Among 11 crystals of space group C2/m, we want one whose Young's modulus comes to 50 GPa, within 8 GPa. The calculations use PET-OMat-S in UPET 0.3.1, one candidate at a time. The table below lists the volume per atom for each candidate, taken from earlier calculations.

```
candidate     volume per atom (Å³)
CoNi2Cu                     11.022
CuAu4                       16.803
Ti3VO8                      10.614
HfTi2NbN4                   10.527
Al8Ge3C3                    16.270
Nb4C3N2                     12.609
Fe6Co4NiPt                  11.980
Zr5SnN6                     12.808
NaLiCo2O4                    8.950
MnPtS2                      18.101
Hf3Co4Ni2Si6                13.408
```

To choose well, we use what earlier results show for crystals of space group C2/m, namely that a larger volume per atom mostly comes with a lower Young's modulus.

We begin with HfTi2NbN4, and the result is 340 GPa.

To bring the value down, we go to a crystal with a larger volume per atom: MnPtS2, at 18.101 Å³. This gives 55 GPa.

This is the one we were after, with the target of 50 GPa met, and the search ends after two runs.